A survey of point defects in crystals that contain titanium for a chosen defect formation energy

The aim is to identify one of 12 point defects in crystals that contain titanium with a defect formation energy of 5.35 eV, accurate to 0.20 eV, and SevenNet-0 calculations in SevenNet are carried out candidate by candidate.

Earlier calculations provide the outward shift of the neighbours for every candidate, as summarised below.

```
candidate,crystal structure,defect,mean outward shift of neighbours (Å)
TiIrO4,Cmmm,"Ti-on-Ir antisite, cell of 24 atoms",-0.028
TiZn,CsCl type,"Zn vacancy, cell of 31 atoms",-0.120
Ti2N,I4_1/amd,"N vacancy, cell of 29 atoms",0.020
Ti2TaN3,P-3m1,"N vacancy (site 3 of 3), cell of 47 atoms",-0.013
Zr2HfTiO8,C222,"O vacancy (next to 1 Ti and 2 Zr), cell of 35 atoms",0.053
ZrHfTi2W8,P3m1,"Ti vacancy (next to 3 Ti, 12 W and 1 Zr), cell of 35 atoms",0.023
HfTi2,P-3m1,"Ti vacancy (next to 12 Ti), cell of 23 atoms",-0.015
TiNbAlC,P-3m1,"C-on-Al antisite, cell of 32 atoms",0.003
TiSi3O8,C2/m,"O vacancy (site 3 of 3), cell of 35 atoms",0.160
ZrHf2TiN4,P2/m,"Hf vacancy (site 2 of 2), cell of 31 atoms",0.102
HfTiTe4,–,"Ti vacancy, sheet, cell of 35 atoms",-0.028
Ti6Si2B,P-62m,"B-on-Si antisite, cell of 27 atoms",-0.098
```

For point defects in crystals that contain titanium, earlier results show that the outward shift of the neighbours and the defect formation energy mostly rise together, with a larger outward shift of the neighbours usually coinciding with a higher defect formation energy, and the search made use of this. Calculated first, the C-on-Al antisite in TiNbAlC has a defect formation energy of 2.80 eV. Since the target is undershot, the next candidate is the O vacancy in Zr2HfTiO8, whose outward shift of the neighbours is larger at 0.053 Å, and it returns 5.41 eV. This crystal is therefore the one that was sought, and the search ended there.